**A crystal with the wanted effective hole mass among crystals that contain calcium**

Goal: among 11 crystals that contain calcium, find one with an effective hole mass of 3.7 mₑ (tolerance 0.1 mₑ). Each candidate is calculated separately in the unnamed plane-wave code at the PBEsol level. Known band gap values for the candidates, from earlier calculations:

```
candidate,structure,band gap (eV)
Sr2CaGa3Sn3H3,R3,0.40
SrCaTe2,P4/mmm,1.47
CaBiAsO6,P312,1.68
Sr2CaGa3Ge3H3,R3,0.37
Ca3ZrHf2N6,C2/m,0.37
CaZnSi2O6,C2/c,4.15
CaZn3O4,R3m,1.00
SrCaPI,Pmm2,0.68
CaZnO2,P-4m2,1.25
Sr2Ca2Bi2O,Imm2,0.72
CaMgAlAgS4,I-4,2.15
```

Choice of candidate uses a trend from earlier results: among crystals that contain calcium, those with a larger band gap mostly have a larger effective hole mass.

Run 1 is CaZnO2. Result: 3.1 mₑ. The result is below target. Next comes CaBiAsO6, whose band gap is larger at 1.68 eV, and it gives 3.7 mₑ. Match found. The search ends with this crystal.